## Target minimum direct gap of KNbO3 (R3m) and the corresponding biaxial strain in the (0001) plane

The question is at which biaxial strain in the (0001) plane the minimum direct gap of KNbO3 (R3m) comes to 4.47 eV, within 0.02 eV. It was answered by calculations with r2SCANh using VASP. Relaxation of the crystal structures had been carried out with r2SCAN before these calculations. Runs are restricted to the settings -2, -1, 0, +1 and +2 %.

The calculation at -1 %, the first of the series, gave 4.36 eV. As the value was too low and the direction of change was not yet known, a second run was made at +1 %. It gave 4.56 eV. A straight line through the last two runs reaches the target at about +0.1 %. The nearest available setting, 0 %, gave 4.46 eV. This result is within the tolerance, so the search was concluded.